# ScN (rock salt): finding the pressure that gives a chosen mean nearest-neighbour distance

The task is to find the pressure that gives ScN (rock salt) a mean nearest-neighbour distance of 2.218 Å, to within 0.003 Å. The mean nearest-neighbour distance is calculated with r2SCAN in GPAW. Calculations can be run only at the settings 0, 5, 10, 15 and 20 GPa.

The first run, at 0 GPa, gives 2.249 Å. The value so far is too high. It is known that pressure usually brings the atoms closer together. The next setting is therefore 10 GPa, on the side this points to. It gives 2.217 Å. The result falls within the tolerance around the target. The search is complete after two runs. Interpolation puts the setting for exactly 2.218 Å at about 9.69 GPa.